This study identifies, by calculation, the biaxial strain in the (001) plane required for the density of AlB3PN3 (Cm) to equal 2.55 g/cm³ within 0.01 g/cm³. All runs use GFN1-xTB as implemented in tblite 0.8.0. The search is restricted to the discrete settings 0, +1, +2 and +3 %.

Starting at 0 %, we obtain 2.67 g/cm³. The present value is too high. Because stretching a crystal usually lowers its density, the appropriate next setting is +1 %, and this yields 2.63 g/cm³. A straight line through the last two runs reaches the target at approximately +3.0 %. The nearest available setting, +3 %, gives 2.55 g/cm³. The target is reproduced within the tolerance, and the search terminates at this point.